Among 10 crystals of space group R-3m, the one sought has an elastic constant C11 of 233.7 GPa, allowing 10.0 GPa. Its elastic constant C11 is obtained candidate by candidate with PBE in VASP.

Each candidate's mean nearest-neighbour distance, taken from earlier calculations, is shown in the following table.

```
candidate  mean nearest-neighbour distance (Å)
Cs2Rb2PCl                               3.4747
InAlN2                                  2.1578
TlBiTe2                                 3.2509
YAlN2                                   2.2192
Li7Cu2N3                                1.9887
PtSn3S8                                 2.4890
ScTlTe2                                 3.0888
AgAu                                    2.9234
TiTaSi2                                 2.5495
B6Sb                                    1.8181
```

Earlier results for crystals of space group R-3m show that those with a larger mean nearest-neighbour distance mostly have a lower elastic constant C11. This guides the choice among the candidates.

A first calculation, for TlBiTe2, yields 57.1 GPa. The value is below the target. A candidate with a smaller mean nearest-neighbour distance, PtSn3S8 at 2.4890 Å, gives 73.7 GPa. With the result too low, Li7Cu2N3 is chosen for its smaller mean nearest-neighbour distance of 1.9887 Å. It returns 114.8 GPa. Since the result falls short of the target, B6Sb follows, its mean nearest-neighbour distance being smaller at 1.8181 Å. The result is 375.9 GPa. Results so far, together with the search rule, put the mean nearest-neighbour distance of the sought crystal between 1.8181 Å and 1.9887 Å. Among the untried candidates, none lies in this range, so the search stops here after four runs. The closest value, 114.8 GPa, was that of Li7Cu2N3.